The goal is a uniaxial stress of 3.13 GPa for Al3Fe5 (Cmmm), give or take 0.30 GPa. The question is what strain along [001] under uniaxial stress gets there. We use PET-OMat-S calculations in UPET to find out. Runs were possible at a fixed set of settings only. These were -1.5, -0.75, +0.75 and +1.5 %.

A first calculation at -1.5 % gives -3.35 GPa. It is known that more stretching needs more tensile stress. With the value too low, the search turns to -0.75 %. The result there is -1.70 GPa. Draw a straight line through the last two points. It reaches the target near +1.45 %. At +1.5 %, the nearest option, the result is 3.07 GPa. The value is within the tolerance. No further runs are needed.

For reference, the table shows each run from the search above, in the order they were made.

| strain (%) | uniaxial stress (GPa) |
|---|---|
| -1.5 | -3.35 |
| -0.75 | -1.70 |
| 1.5 | 3.07 |